## Setting the mean nearest-neighbour distance of Al2CoAg (P4/mmm) by varying the biaxial strain in the (001) plane

Calculations with PBEsol in Quantum ESPRESSO are used to find the biaxial strain in the (001) plane at which the mean nearest-neighbour distance of Al2CoAg (P4/mmm) equals 2.5153 Å within 0.0010 Å. Runs are restricted to -3, -2, -1 and 0 %, and the search is confined to these settings.

The search begins at 0 %, with a result of 2.5402 Å. It is known that stretching a crystal usually moves its atoms apart. Because the current value is too high, the next run used -1 % and obtained 2.5386 Å. Right direction, too small a step. The next run, at -3 %, gives 2.5149 Å. Since the result is within the tolerance, the search ends.